At which biaxial strain in the (110) plane does the in-plane stress of CdO (zinc blende) reach 2.3 GPa, within 0.2 GPa? This is determined here through MACE-MPA-0 calculations in MACE. Calculations are available only at the following settings: -2, -1, +1 and +2 %.

A first calculation is made at -2 %, with the result -1.9 GPa. At this stage the result is too low. It is known that more stretching needs more tensile stress. The search therefore moves to -1 %, where the value is -1.0 GPa. A linear estimate from the last two results places the target near +2.7 %. At +2 %, the closest setting available, the value is 2.3 GPa. With this result inside the tolerance, the search stops.